Using VASP 6.6.1 with PBE, I searched for the biaxial strain in the (110) plane at which the mean nearest-neighbour distance of Li3PS4 (I-42m) comes to 2.2130 Å, within 0.0004 Å. The settings we could run are -0.75, 0, +0.75 and +1.5 %. Nothing in between was computed.

First run at 0 %: 2.2113 Å. The value so far is too low. Since stretching a crystal usually moves its atoms apart, the next run goes to +0.75 %, which gives 2.2130 Å. This one is inside the tolerance, and the search ends with two runs.